## Finding the share of B replaced by Al that gives BN (wurtzite) a chosen lattice parameter a

Using optB88-vdW in SIESTA, I searched for the share of B replaced by Al at which BN (wurtzite) has a lattice parameter a of 2.6878 Å, within 0.0300 Å. My runs can be set up at 0, 16.7, 66.7, 83.3 and 100 % and nowhere else.

A first calculation at 66.7 % gives 2.9634 Å. Too high, but from one run alone I could not tell which way to move. A second run at 16.7 % gives 2.6759 Å. I accepted this value, since it lies within the tolerance, and made no further runs.